Which of these 10 films that contain silicon has an ionisation energy of 7.05 eV, within 0.10 eV? To find out, I calculate the ionisation energy for one candidate at a time with LDA in the unnamed code.

For reference, these are the band gaps of the candidates, known from earlier calculations:

| candidate | crystal structure | film | band gap (eV) |
|---|---|---|---|
| ZrSi3O8(010) | Cmmm | 9.4 Å | 2.23 |
| Mg4SiGe(101) | P4/mmm | 14.5 Å | 0.30 |
| Si4Ge3C(010) | Cm | 3.7 Å | 0.72 |
| Li2SiO3(110) | Cmc2_1 | 9.2 Å | 4.41 |
| Si3Ge2(001) | C2/m | 10.7 Å, H-capped | 1.09 |
| SiGeN2O(100) | P2_1 | 9.5 Å | 3.00 |
| SnSiO4(010) | Cmmm | 12.7 Å | 1.69 |
| SiSn2C(11-20) | R3m | 3.8 Å | 0.27 |
| SiGe2C(11-20) | R3m | 3.5 Å | 0.71 |
| SiGe3(11-20) | R3m | 5.9 Å, H-capped | 1.33 |

The choice was guided by earlier results for films that contain silicon, where those with a larger band gap mostly had a higher ionisation energy. First came SiGe2C(11-20). Its ionisation energy came out at 5.04 eV. Since the result is below the target, I moved to a larger band gap and took SiGeN2O(100) (3.00 eV), which gave 7.00 eV. Since that is close enough to 7.05 eV, this crystal is the one the search was meant to find, and the search ends after two runs.